Si2SnO6 (C2): finding the biaxial strain in the (001) plane that gives a target strain normal to the plane

At which biaxial strain in the (001) plane does the strain normal to the plane of Si2SnO6 (C2) come to −0.13 %, within 0.03 %? We answered this with rigid-ion Morse calculations in LAMMPS. Only -1.5, -0.75, +0.75 and +1.5 % are available as settings for the runs.

A first calculation at +1.5 % yields −0.29 %. The current result is too low. Because a crystal that is stretched in a plane usually gets thinner across it, the search moved to −0.75 %, which gave 0.11 %. From a straight line through the last two results, the target lies at about +0.60 %. At +0.75 %, the closest setting, the value is −0.14 %. The target was −0.13 %, and this result is within the tolerance. The search ended after three runs.

Each run from the steps above is given in the table below, in the order performed.

| strain (%) | normal strain (%) |
|---|---|
| 1.5 | −0.29 |
| −0.75 | 0.11 |
| 0.75 | −0.14 |